### Picking one of the crystals of space group Cmcm by its maximum atomic spin moment

The task was to find a crystal with a maximum atomic spin moment of 2.99 μB, within 0.10 μB, among 8 crystals of space group Cmcm. Calculations used PBE+U in VASP, one crystal after another.

The table shows the volume per atom of the candidates, as found in earlier calculations.

```
candidate	volume per atom (Å³)
Cr3Ga2InO9	11.2
CsTiMnF7	15.3
Cr2HgO5	14.6
RbCrPtF7	15.7
Mn2SbPO6	13.8
Gd2Ga9Ir3	17.1
GaFeF5	13.3
NaLi2VF8	13.6
```

Earlier results for crystals of space group Cmcm showed a pattern. Those with a larger volume per atom mostly had a larger maximum atomic spin moment. This guided the choice.

We started with Mn2SbPO6. It gave 4.62 μB. Above the target. A crystal with a smaller volume per atom was needed. We took GaFeF5 (13.3 Å³), which gave 3.79 μB. The result was above the target. We chose Cr3Ga2InO9, whose volume per atom was smaller at 11.2 Å³. It gave 2.97 μB. This was the one. It met the target of 2.99 μB, and the search ended after three runs.